Using PBEsol in VASP, I calculate the effective hole mass of one candidate at a time until one of 13 crystals of four elements reaches 1.164 mₑ, within 0.040 mₑ.

I start from the band gap of each candidate, known from earlier calculations:

\begin{tabular}{lrr}
\hline
candidate & structure & band gap (eV) \\
\hline
MgZn2HgS4 & Pm & 1.163 \\
ZrHfSn2O6 & P4mm & 1.290 \\
MgZnSnSe4 & Aem2 & 1.161 \\
YScAl2O6 & I-42m & 3.000 \\
Y2BeAs2Te & P-6m2 & 0.680 \\
TaBi2PO8 & P2/c & 3.763 \\
Sc3Al2InN6 & P1 & 1.293 \\
Al3InB2N6 & P1 & 3.139 \\
CaCu2SiTe4 & I-42m & 0.804 \\
GaAsP2Se6 & P2\_1 & 0.424 \\
Ga3InHg2Se8 & C2 & 0.774 \\
ScTa2AgO7 & P4/mmm & 1.429 \\
Zr2SiGeO8 & P3 & 4.720 \\
\hline
\end{tabular}

Within crystals of four elements, the earlier data show that a larger band gap usually means a larger effective hole mass. This guides which crystal I look at next.

For GaAsP2Se6, the first crystal I calculate, the result is 0.660 mₑ. Too low, so the next candidate should have a larger band gap. I pick ScTa2AgO7, with 1.429 eV, which gives 1.153 mₑ. This crystal meets the requirement, so no further candidates need to be checked.